Picking one of the films with (10-11) faces by its surface energy

Our task is to find a crystal. It should have a surface energy of 0.49 J/m², within 0.06 J/m². The candidates are 10 films with (10-11) faces, and we calculate them one by one with PET-OMAD-S in UPET.

The next table shows one known value per candidate. It is the mean nearest-neighbour distance, taken from earlier calculations.

<table>
<tr><th>candidate</th><th>crystal structure</th><th>film</th><th>mean nearest-neighbour distance (Å)</th></tr>
<tr><td>Li2ZrN2(10-11)</td><td>P-3m1</td><td>7.5 Å</td><td>1.94</td></tr>
<tr><td>Li3Al2(10-11)</td><td>R-3m</td><td>11.1 Å</td><td>2.71</td></tr>
<tr><td>AlB2(10-11)</td><td>P6/mmm</td><td>12.2 Å</td><td>1.91</td></tr>
<tr><td>TiO2(10-11)</td><td>P3_121</td><td>3.9 Å</td><td>1.86</td></tr>
<tr><td>SiC4(10-11)</td><td>R-3m</td><td>7.1 Å</td><td>1.55</td></tr>
<tr><td>Mg3P2(10-11)</td><td>P-3m1</td><td>12.5 Å</td><td>2.51</td></tr>
<tr><td>CaZn2P2(10-11)</td><td>P-3m1</td><td>9.2 Å</td><td>2.45</td></tr>
<tr><td>AlCoO3(10-11)</td><td>R-3</td><td>7.9 Å</td><td>1.81</td></tr>
<tr><td>SrMg2As2(10-11)</td><td>P-3m1</td><td>10.1 Å</td><td>2.73</td></tr>
<tr><td>As3P(10-11)</td><td>R-3m</td><td>21.7 Å</td><td>2.40</td></tr>
</table>

Earlier work on films with (10-11) faces gives us a hint. If the mean nearest-neighbour distance is larger, the surface energy is mostly lower. We follow this hint when choosing.

Our first choice is CaZn2P2(10-11). For it we obtain 1.05 J/m². The value lies above the target. The next candidate should have a larger mean nearest-neighbour distance. SrMg2As2(10-11) has 2.73 Å, and it gives 0.51 J/m². Here we have found the crystal we were looking for. No more candidates need checking.